Picking a crystal from films that contain magnesium by its surface energy

I looked for a crystal among 17 films that contain magnesium with a surface energy of 1.520 J/m², give or take 0.090 J/m². Each candidate was calculated in turn with SevenNet-l3i5+D3(BJ) in SevenNet. From earlier calculations I have the mean nearest-neighbour distance for every candidate:

```
candidate        crystal structure    film  mean nearest-neighbour distance (Å)
MgCdSeS(11-20)                 R3m   4.2 Å                                2.445
Mg2SeS(11-20)                  R3m   6.2 Å                                2.414
MgZnF4(100)                   Cmmm  10.1 Å                                1.991
MgPbO2(100)                 P4/nmm   4.8 Å                                2.059
MgTe(110)              zinc blende  16.1 Å                                2.746
MgZn2O3(010)                  Imm2   4.9 Å                                1.903
MgGeN2(11-20)                 P3m1   6.4 Å                                1.864
Mg3Se2S(100)                 I-4m2   6.2 Å                                2.455
MgZnO2(11-20)                 R-3m   9.1 Å                                2.050
Mg4TeSe3(010)                   Cm   4.3 Å                                2.527
MgSiO3(11-20)                  R3c   9.7 Å                                1.741
MgSiAs2(110)                 I-42d   4.2 Å                                2.354
MgZnSe2(11-20)                 R3m   6.1 Å                                2.442
Mg4ZnO5(100)                  C2/m   8.6 Å                                1.982
MgGeO3(100)                   C2/m  16.0 Å                                1.873
MgO(110)                 rock salt   9.0 Å                                2.046
Mg2ZnHgSe4(010)                 Cm   8.4 Å                                2.494
```

Among films that contain magnesium, a larger mean nearest-neighbour distance has mostly gone with a lower surface energy in earlier results, so I let that guide which candidate to try. I began with MgZnSe2(11-20) and got 0.656 J/m². Below the target, so I went to a smaller mean nearest-neighbour distance. MgPbO2(100) (2.059 Å) gives 1.220 J/m². Drawing a straight line through the last two results points to a mean nearest-neighbour distance near 1.855 Å. I ran MgGeN2(11-20), with 1.864 Å, and got 1.474 J/m². This crystal is the match, and the search is finished after three runs.